Setting the volume per atom of Al3AsP2 (P-3m1) through the biaxial strain in the (0001) plane

We search for the biaxial strain in the (0001) plane that brings the volume per atom of Al3AsP2 (P-3m1) to 16.8 Å³ ± 0.1 Å³. All runs use r2SCAN in VASP. Calculations can be done at 0, +1, +2 and +3 % only.

We start at +1 %. The result is 17.0 Å³. The current result is too high. It is known that stretching a crystal usually gives it more volume. This points to 0 %, which gives 16.7 Å³. The target is met within the tolerance, and the search is complete. An interpolation between runs puts the exact value of 16.8 Å³ at about +0.33 %.